Target formation energy: a search across crystals that contain tantalum

I looked for a crystal among 11 crystals that contain tantalum with a formation energy of −0.49 eV/atom, within 0.04 eV/atom, calculating the formation energy for one candidate at a time with PBE in VASP. The mean nearest-neighbour distance of each candidate is known from earlier calculations and is listed below.

| candidate | mean nearest-neighbour distance (Å) |
|---|---|
| Ta2N (CdI2 type) | 2.18 |
| TaNb4CrN6 (P3m1) | 2.20 |
| TaWSb2 (P-6m2) | 2.77 |
| Ta4Si3Ge (Pmmm) | 2.60 |
| ZrTa4C5 (Immm) | 2.24 |
| Ta4NbCrC4 (C2/m) | 2.16 |
| NaLiTa2O6 (Cmmm) | 2.09 |
| TaW (I4_1/amd) | 2.81 |
| TaNbVSi6 (P2) | 2.53 |
| TaNbP2 (P4/mmm) | 2.53 |
| Ta2Nb2CN3 (Cm) | 2.17 |

Among crystals that contain tantalum, a larger mean nearest-neighbour distance has mostly gone with a higher formation energy in earlier results, and I chose candidates accordingly.

1. The first candidate is Ta2Nb2CN3, whose formation energy comes out as −0.90 eV/atom.
2. Because this is too low, I picked ZrTa4C5 next, with a larger mean nearest-neighbour distance (2.24 Å). The calculation yields −0.71 eV/atom.
3. To raise the result, I turned to TaNbVSi6, which has a larger mean nearest-neighbour distance of 2.53 Å. Its result is −0.49 eV/atom.

This crystal is therefore the one I was looking for.